For Al3Ga2In3P8 (Cm), the biaxial strain in the (001) plane is varied until the strain normal to the plane comes to -0.854 % within 0.090 %, with each run calculated by r2SCAN in VASP. The available settings are -1.5, -0.75, +0.75 and +1.5 %, and runs at settings in between are not possible.

Starting at -1.5 %, the calculation gives 0.925 %.

The value so far is too high. Because a crystal that is stretched in a plane usually gets thinner across it, the next run uses -0.75 %, which gives 0.455 %.

From the last two runs, a straight line puts the target at about +1.34 %. Closest to that is +1.5 %, with a result of -0.854 %.

Here the result falls within the tolerance around the target -0.854 %, and the search ends.